Sought: the biaxial strain in the (0001) plane at which WMoSe4 (P-6m2) has a minimum direct gap of 1.23 eV, within 0.01 eV. Calculated with PBE+D3(BJ) in VASP. No settings other than -1, 0, +1 and +2 % are available for runs.

The search starts at −1 %, with a result of 1.43 eV. Because the first run, at the end of the range, already came out too high, the search moves to the remaining side and continues with 0 %: 1.33 eV. The last two runs, joined by a straight line, put the target at about +1.0 %. The run at +1 %, nearest available, gives 1.23 eV. The result is within the tolerance, and the search stops.